Using CP2K with PBE+D3, I searched for the pressure at which the volume per atom of HgTe (zinc blende) comes to 33.554 Å³, within 0.100 Å³. The runs are limited to the following settings: 0, 1, 2, 3 and 4 GPa.

Run 1 at 0 GPa comes out at 35.733 Å³. The value so far is too high. Since pressure lowers the volume per atom, the next run goes to 2 GPa, which gives 34.142 Å³. Drawing a straight line through the last two results puts the target near 2.7 GPa. I ran the nearest setting, 3 GPa, and got 33.489 Å³. Good enough. The search ends here, after three runs in total.